### Progress report: searching crystals of space group Cm for a chosen Young's modulus

Among 11 crystals of space group Cm, we want one with a Young's modulus of 195.41 GPa, accepting a deviation of up to 10.00 GPa. The candidates are run one by one with PET-OMAD-S in UPET.

Previous calculations supply the mean nearest-neighbour distance of each candidate. They are summarised in the following table.

| candidate | mean nearest-neighbour distance (Å) |
|---|---|
| TiTa2Nb2C5 | 2.184 |
| HfSi5Ge5C | 2.242 |
| Ge5SnC6 | 1.983 |
| AlIn4Sb5 | 2.758 |
| Mg5TeSe2S2 | 2.602 |
| Si3Ge5Sn2 | 2.447 |
| Ge3TeSeS | 2.609 |
| Si4GeSn2C5 | 1.993 |
| TiTa5Si3C3 | 2.237 |
| Al5As3P2 | 2.396 |
| Sc2Al3InN6 | 2.093 |

We let earlier results guide the search. For crystals of space group Cm, those with a larger mean nearest-neighbour distance have mostly shown a lower Young's modulus.

Our first calculation was for Si3Ge5Sn2. Its Young's modulus is 85.74 GPa. That is too low, so the next candidate should have a smaller mean nearest-neighbour distance. We chose TiTa5Si3C3, whose mean nearest-neighbour distance is 2.237 Å, and it gives 193.27 GPa. This crystal is the one we were looking for, so the search stops here.